**Crystals that contain carbon: search for a given band gap**

Goal: find among 12 crystals that contain carbon a crystal whose band gap is 1.186 eV, within 0.100 eV. Each candidate was calculated separately with PBE+D3 in Quantum ESPRESSO. For each candidate, the mean atomic mass was known beforehand:

```
candidate  structure  mean atomic mass (u)
NaZnCO3F       P-6m2                 23.91
RbZnCO3F       P-6m2                 32.84
CdCO3           R-3c                 34.48
Ca2SiCO6         R32                 21.62
Sn5C3          P-43m                 78.70
SiSnC2         P-4m2                 42.70
SiC         wurtzite                 20.05
Si5C3          P-43m                 22.06
SiPbC2         P-4m2                 64.83
Ge2CO2         I-4m2                 37.85
GeSiC2         P-4m2                 31.18
ZnCO3           R-3c                 25.08
```

The choice followed earlier results for crystals that contain carbon, in which a higher mean atomic mass was mostly accompanied by a smaller band gap. For Sn5C3, the first candidate, the result was 0.000 eV. Since the result was too low, we chose SiPbC2, with a lower mean atomic mass (64.83 u). Its result was 1.020 eV. This was too low, so a crystal with a lower mean atomic mass came next: SiSnC2, whose mean atomic mass is 42.70 u. It gave 1.140 eV. This crystal met 1.186 eV, which ended the search after three runs.